The lattice parameter a of TaNb4CN4 (Amm2) should come to 2.844 Å, within 0.001 Å. The pressure that achieves this is sought with r2SCAN in VASP. The available settings are 0, 4, 8 and 12 GPa, and nothing in between can be run.

Starting at 0 GPa yields 2.872 Å. Because pressure usually shortens the lattice parameters, a value that is too high calls for a move toward 4 GPa. There the result is 2.862 Å. A straight line through the last two runs reaches the target near 11.2 GPa. The nearest available setting is 12 GPa, which gives 2.844 Å. Close enough to 2.844 Å. The search stops after three runs.